Out of 11 crystals that contain aluminium, the aim was to find one with a band gap of 2.90 eV, allowing 0.20 eV. Candidates were calculated one after another with PBE0@PBE in GPAW 26.7.0. All crystal structures had been relaxed beforehand with PBE. The known mean atomic mass of each candidate is given below.

```
candidate         mean atomic mass (u)
Al2GaAs3 (P3m1)                  58.08
Al2Ga3InAs6 (Cm)                 68.96
AlGaO3 (Cm)                      28.94
GaAlN2 (P-4m2)                   31.18
AlPO4 (I-4)                      20.33
Al2GaAs2P (Imm2)                 50.75
Al4AsP3 (P-43m)                  34.47
Al6GaBN8 (P-42m)                 22.16
YAl2GaO6 (R32)                   30.86
Al3GaAs3P (Cm)                   50.80
TaAlO4 (Cmmm)                    45.32
```

Earlier data on crystals that contain aluminium showed a higher mean atomic mass mostly paired with a smaller band gap. The next candidate was chosen with this in mind.

Starting with Al2Ga3InAs6, we found a band gap of 1.49 eV.

The last value fell short of the target, so Al2GaAs3, with its lower mean atomic mass of 58.08 u, was calculated next, giving 2.33 eV.

From the last two results, a linear estimate gave a mean atomic mass of about 50.70 u. Of those not yet calculated, Al2GaAs2P was nearest at 50.75 u. It gave 2.79 eV.

The value was close enough to 2.90 eV, and the search stopped with this crystal.